Among 8 crystals of space group I-42d that contain tellurium, I searched for one whose lattice parameter c is 12.48 Å to within 0.03 Å. Each candidate was calculated separately with r2SCAN+SOC in the unnamed code.

The candidates and their known mean atomic mass are as follows.

```
candidate,mean atomic mass (u)
InCuTe2,108.4
TlCuTe2,130.8
YCuTe2,101.9
ScCuTe2,90.9
AlAgTe2,97.5
MgHgTe2,120.0
AgInTe2,119.5
ZnBeTe2,82.4
```

Earlier results for crystals of space group I-42d that contain tellurium show that those with a higher mean atomic mass mostly have a larger lattice parameter c. I use this to guide the choice.

1. I started with ZnBeTe2 and obtained 11.69 Å.
2. Since the value falls short of the target, I took InCuTe2, whose mean atomic mass is higher at 108.4 u. The result was 12.49 Å.

That matches the target of 12.48 Å within the tolerance, so this is the crystal I was after.